Searching crystals of space group Cm for a wanted band gap

Which of 12 crystals of space group Cm has a band gap of 1.894 eV, within 0.100 eV? We calculate the band gap with r2SCAN in GPAW 26.7.0, one candidate at a time. Earlier calculations provide the following values of the formation energy for the candidates.

| candidate | formation energy (eV/atom) |
|---|---|
| BiSbTe2Se | -0.2439 |
| Ba4Y2ScInSe10 | -2.0694 |
| AlGa3In2Sb3As3 | -0.3148 |
| Mg2TiSiO6 | -3.0303 |
| Al5Cu4Au | -0.2448 |
| In2SiGeO7 | -2.1370 |
| Ge2Sb2Te4Se | -0.0576 |
| Cd4Te3S | -0.5952 |
| NbMo2Si5Ge | -0.3796 |
| TaNb2CoRu8 | -0.1427 |
| GeSn3Pb3 | 0.1189 |
| Hf2Sn2SeS7 | -1.0930 |

The choice follows a trend from earlier results for crystals of space group Cm: those with a higher formation energy mostly have a smaller band gap.

The search starts with AlGa3In2Sb3As3, whose band gap comes out as 0.168 eV. The value falls short, so the search moves to a lower formation energy. Ba4Y2ScInSe10, at -2.0694 eV/atom, returns 1.891 eV. So the search ends here, with the crystal it looks for.